Finding the pressure that gives LiScF4 (R-3m) a chosen lattice parameter c

For LiScF4 (R-3m), which pressure gives a lattice parameter c of 16.7908 Å, to within 0.0400 Å? Calculations with PBE, run in Quantum ESPRESSO 7.5, will tell us. Calculations can only be run at the following settings: 0, 1.5, 3 and 6 GPa.

The first run, at 0 GPa, gives 17.2669 Å.
The value so far is too high. Since pressure usually shortens the lattice parameters, the next setting should be 3 GPa, which gives 16.8097 Å.
The target of 16.7908 Å is met within the tolerance, and the search ends here.